Among 11 crystals of space group Pm-3m, one with a shear modulus of 140.2 GPa (tolerance 5.0 GPa) is sought. Candidates are calculated one by one using PBE in VASP 6.6.1.

For each candidate, the mean nearest-neighbour distance from earlier calculations is as follows.

```
candidate  mean nearest-neighbour distance (Å)
ScAl3N4                                  2.109
Sc3TlC                                   2.467
Pb4Se3S                                  3.086
Ge3PbSe4                                 2.915
Hf3CrN4                                  2.240
MgZn3Se4                                 2.704
LuY3N4                                   2.434
Sc3InC                                   2.467
Mg4N                                     2.389
Zr3HfN4                                  2.291
Sc3GaC                                   2.427
```

Guiding rule, from earlier results for crystals of space group Pm-3m: the mean nearest-neighbour distance and the shear modulus mostly move in opposite directions, so a larger mean nearest-neighbour distance points to a lower shear modulus.

Starting with MgZn3Se4, the calculated shear modulus is 34.0 GPa. The value falls short of the target. Next is ScAl3N4, which has a smaller mean nearest-neighbour distance (2.109 Å). Result: 183.2 GPa. Linear estimate from the last two points: mean nearest-neighbour distance about 2.280 Å. The closest remaining candidate is Zr3HfN4, at 2.291 Å, which yields 150.8 GPa. A straight line through the two latest points meets the target near a mean nearest-neighbour distance of 2.351 Å, so Mg4N (2.389 Å) is chosen. Result: 38.9 GPa. Search closed without a match. From the results so far and the rule guiding the search, the wanted crystal should have a mean nearest-neighbour distance between 2.291 Å and 2.389 Å, yet none of the untried candidates falls in that range. The closest result was that of Zr3HfN4, at 150.8 GPa.